Setting the density of TaCrMo2N4 (P3m1) by pressure

At what pressure does the density of TaCrMo2N4 (P3m1) reach 10.18 g/cm³, within 0.01 g/cm³? Calculations with MACE-MPA-0 in MACE answer this. Runs are possible only at 0, 3, 6 and 9 GPa.

Start at 0 GPa. This gives 10.01 g/cm³. So far the result is too low. We know that pressure raises the density. That points to 6 GPa, which gives 10.18 g/cm³. This is within the tolerance. The search ends.